The question is which of 16 crystals of two elements has a maximum zone-centre phonon frequency without LO shift within 20.0 cm⁻¹ of 330.2 cm⁻¹. PBE+rVV10L calculations in VASP are done for one candidate at a time.

The following table gives the mean nearest-neighbour distance of every candidate. These values come from earlier calculations.

| candidate | mean nearest-neighbour distance (Å) |
|---|---|
| Si5Sn (P3m1) | 2.395 |
| InN (rock salt) | 2.346 |
| ZrSe2 (CdI2 type) | 2.700 |
| TiSi (Cmmm) | 2.630 |
| Al2Pt (antifluorite) | 2.569 |
| La3Pb (Cu3Au type) | 3.574 |
| TiN (rock salt) | 2.120 |
| PbSe (rock salt) | 3.087 |
| CoSi2 (fluorite) | 2.316 |
| LiRh (WC type) | 2.653 |
| NiGe (CsCl type) | 2.566 |
| SnSe2 (CdI2 type) | 2.744 |
| Ag3Au (Cu3Au type) | 2.910 |
| SnO (P4/nmm) | 2.248 |
| AuSn3 (Cu3Au type) | 3.261 |
| YB2 (P6/mmm) | 2.167 |

Among crystals of two elements, a larger mean nearest-neighbour distance has mostly gone together with a lower maximum zone-centre phonon frequency without LO shift in earlier results, and the choice was made accordingly.

The first calculation is for InN and gives 264.9 cm⁻¹.

The value is under the target. Next is YB2, whose mean nearest-neighbour distance is smaller, at 2.167 Å. The result is 609.4 cm⁻¹.

A straight line through the last two results puts the target at a mean nearest-neighbour distance of about 2.312 Å. Of the crystals left, CoSi2 comes nearest, at 2.316 Å, and gives 336.0 cm⁻¹.

With this result the search is complete: this crystal is the one required.